The question is which of 10 crystals that contain oxygen reaches a band gap of 2.06 eV, to within 0.10 eV. Each candidate is calculated in turn using r2SCAN+D3(BJ) in GPAW 26.7.0. The calculations used crystal structures that had been relaxed beforehand with PBEsol.

The following table gives the known mean atomic mass of each candidate.

| candidate | structure | mean atomic mass (u) |
|---|---|---|
| Mg2SnO4 | spinel | 33.05 |
| Li2CO3 | C2/m | 12.31 |
| Na3LiC2O6 | Cm | 16.33 |
| Ba2LiBrO6 | Fm-3m | 45.75 |
| RbLaSn2O6 | P4/mmm | 55.78 |
| Si2GeSnO8 | P1 | 31.29 |
| MgGa4CdO8 | F-43m | 38.83 |
| BaO2 | I4/mmm | 56.44 |
| AlIn3O6 | Cm | 46.74 |
| Ba4S3O | Pm-3m | 82.69 |

For crystals that contain oxygen, earlier results show that a higher mean atomic mass mostly goes with a smaller band gap, and the choice of candidates followed this trend.

Starting with Na3LiC2O6, the calculated band gap is 4.62 eV. Too high, so a crystal with a higher mean atomic mass is tried: RbLaSn2O6, at 55.78 u, which gives 2.10 eV. This crystal is therefore the one the search was looking for.